Finding the biaxial strain in the (001) plane at which Cu4HN (P-43m) reaches a target volume per atom

The question: at which biaxial strain in the (001) plane does the volume per atom of Cu4HN (P-43m) reach 10.895 Å³, within 0.005 Å³? We answer it with PET-OMat-S calculations in UPET. The setting is limited to a fixed set. It can take -2.4, -1.2, 0, +1.2 and +2.4 %, and nothing in between.

Starting at -1.2 % gives 10.880 Å³.

The value so far is too low. Since stretching a crystal usually gives it more volume, the next setting is 0 %. It gives 10.894 Å³.

The tolerance is met, and no further run is needed.